# Matching a band gap specification within crystals that contain potassium

Target: a band gap of 5.27 eV, within 0.20 eV, among 10 crystals that contain potassium. Each candidate is calculated in turn with LDA in FLEUR MaX-R8.1. All geometries come from an earlier relaxation with PBEsol.

Already available for all candidates is the mean atomic mass, shown below.

| candidate | structure | mean atomic mass (u) |
|---|---|---|
| KPt2S3 | R-3m | 88 |
| KGa2In2 | I4/mmm | 82 |
| K2NaInF6 | Fm-3m | 33 |
| K2TaSbO6 | Fm-3m | 48 |
| KGaHg2 | F-43m | 128 |
| KHgF3 | cubic perovskite | 59 |
| KBr | rock salt | 60 |
| KNbO3 | cubic perovskite | 36 |
| KGaIn2 | F-43m | 85 |
| KLiTe | P4/nmm | 58 |

Earlier results for crystals that contain potassium show that those with a higher mean atomic mass mostly have a smaller band gap. This guides the choice of candidates.

The first candidate is KPt2S3, and its band gap comes out as 1.15 eV. With the result too low, the search moves to K2NaInF6, whose mean atomic mass is 33 u, a lower value. It yields 5.21 eV. Since this crystal fits, the search stops after two runs.